## Finding the pressure that gives GeO2 (rutile) a chosen volume per atom

The question is at which pressure the volume per atom of GeO2 (rutile) reaches 9.36 Å³, within 0.03 Å³. Calculations with MACE-MPA-0 in MACE answer it. The calculations cover only the settings 0, 3, 6, 9 and 12 GPa.

A first run is made at 3 GPa. The result is 9.59 Å³.

The result so far is too high. Since pressure lowers the volume per atom, the next setting is 9 GPa. It gives 9.34 Å³.

This is within the tolerance. The search ends here.